The lattice parameter a of O (P4_2/mnm) as a function of pressure

To pin down the pressure at which O (P4_2/mnm) had a lattice parameter a of 4.1535 Å, within 0.0200 Å, a series of r2SCAN+D3(BJ)-ATM runs was made in the unnamed plane-wave code. Only a fixed set of settings was available for the simulations: 0, 1.5, 3 and 4.5 GPa.

Starting at 0 GPa, the calculation returned 4.5652 Å.

The value so far was too high. Since pressure usually shortens the lattice parameters, the next run used 1.5 GPa, which gave 4.2843 Å.

Since the last step had not gone far enough, a run at 3 GPa followed. It gave 4.1621 Å.

This matched 4.1535 Å closely enough, and the search was complete.